A volume per atom of 25.73 Å³, within 0.04 Å³, is targeted for SnSe2 (CdI2 type) by varying the biaxial strain in the (0001) plane. All runs were made in GPAW 26.7.0 with PBE+D3(BJ). Apart from -1.2, 0, +1.2 and +2.4 %, no settings are accessible to the runs.

The initial run was done at 0 % and yields 25.47 Å³. The value so far is too low. Since stretching a crystal usually gives it more volume, the next run uses +2.4 %, which gives 25.89 Å³. From a straight line through the two most recent results, the target should be met near +1.5 %. The run was made at +1.2 %, the nearest possible setting, giving 25.70 Å³. This falls within the tolerance, so the search is complete after three runs.